### Selecting a crystal by effective electron mass among crystals of space group Cm that contain oxygen

Of 11 crystals of space group Cm that contain oxygen, one with an effective electron mass of 0.23 mₑ, within 0.04 mₑ, is sought. Each candidate is calculated in turn with r2SCAN in the unnamed plane-wave code. All structures were first relaxed with PBEsol. Values of band gap from earlier calculations are as follows.

```
candidate    band gap (eV)
ZnSn5O6               1.00
AlInO3                2.43
GaInO3                1.83
LuAl2GaO6             3.87
Sc5InO9               3.91
CdSn5O6               0.62
Sc2AlGaSiO8           4.24
LuGaO3                2.34
Sc2In4O9              2.43
Mg5ZnO6               3.31
AlGaIn2O6             2.08
```

The choice is guided by earlier results for crystals of space group Cm that contain oxygen, in which those with a larger band gap mostly also have a larger effective electron mass.

First, Sc2In4O9. Result: 0.29 mₑ.

Too high, so a crystal with a smaller band gap is next: LuGaO3, with band gap 2.34 eV. It gives 0.33 mₑ.

With LuGaO3, the result moved away from the target. The rule of thumb fails here, so band gap is not the only factor. The search continues. Since the last result is too high, the next candidate has a smaller band gap: AlGaIn2O6, at 2.08 eV, giving 0.25 mₑ.

This crystal is the one sought, and the search ends.